Among 12 crystals that contain molybdenum, the aim was to find one with a minimum direct gap of 2.5 eV, within 0.1 eV. Each candidate was calculated separately with LDA in GPAW. Before the search, the volume per atom of each candidate was collected from earlier calculations:

```
candidate,structure,volume per atom (Å³)
Mo2TeSeS2,P3m1,19.015
Li2MoGeO6,R-3,9.252
Ba2ZnMoO6,Fm-3m,12.691
CaMoS4,I4_1/a,22.197
CaMoO4,I4_1/a,12.136
WMoTe2S2,Cm,21.009
Mo2Se3S,P3m1,18.711
CrMoS4,P-6m2,16.018
BeMoO4,F-43m,19.035
Mo2Te2SeS,P3m1,20.652
WMoSeS3,P3m1,17.546
WMoTeSe3,P3m1,20.398
```

For crystals that contain molybdenum, earlier results had shown that a larger volume per atom mostly went with a smaller minimum direct gap. The next candidate was chosen with this in mind.

1. First, Mo2Te2SeS was calculated, giving a minimum direct gap of 1.1 eV.
2. This was too low, so a crystal with a smaller volume per atom was chosen next: CrMoS4, whose volume per atom was 16.018 Å³. It gave 0.8 eV.
3. For CrMoS4, the result went the wrong way, against the rule of thumb. The volume per atom was therefore not the whole story, and the search continued. Because the result was too low, the search turned to a smaller volume per atom. Li2MoGeO6, with a volume per atom of 9.252 Å³, gave 2.7 eV.
4. The value was too high. The next candidate therefore had a larger volume per atom: CaMoO4, with 12.136 Å³, which gave 3.5 eV.
5. With CaMoO4, the value moved away from the target instead of toward it. This showed that the volume per atom alone did not decide the result, and the search was continued. Because the result was too high, the search turned to a larger volume per atom. Ba2ZnMoO6, with a volume per atom of 12.691 Å³, gave 2.5 eV.

This crystal was therefore the one sought, found after five runs.